### Screening crystals that contain selenium by minimum direct gap

Calculations with TASK in VASP 6.6.1 are run on one candidate at a time to find which of 9 crystals that contain selenium has a minimum direct gap of 2.81 eV, within 0.07 eV. The crystal structures used here had already been relaxed with r2SCAN before these calculations were run. Before any calculation of the target property, the mean atomic mass of every candidate was already available, as listed below.

| candidate | mean atomic mass (u) |
|---|---|
| Zn2TeSe (I-42d) | 84 |
| ZnSe (P6_3mc) | 72 |
| BeCdTeSe (Pmm2) | 82 |
| MgCd2Se3 (Cc) | 81 |
| Zn3Cd3Se2S4 (P3m1) | 68 |
| ZnCdHgSe3 (Imm2) | 103 |
| CdHgTeSe (Pmm2) | 130 |
| Mg2Zn3SeS4 (I-4m2) | 45 |
| Cu2SiSe3 (Cc) | 65 |

For crystals that contain selenium, earlier results show that the mean atomic mass and the minimum direct gap mostly move in opposite directions, with a higher mean atomic mass usually meaning a smaller minimum direct gap. This pattern guided which candidates were tried.

The first candidate is BeCdTeSe, which gives 2.28 eV.

The result is too low. A crystal with a lower mean atomic mass is chosen next, namely ZnSe, with 72 u, and the calculation gives 2.89 eV.

To bring the value down, the search turns to MgCd2Se3, which has a higher mean atomic mass of 81 u. Its result is 2.82 eV.

That result matches the target of 2.81 eV, so this crystal is the one that was sought.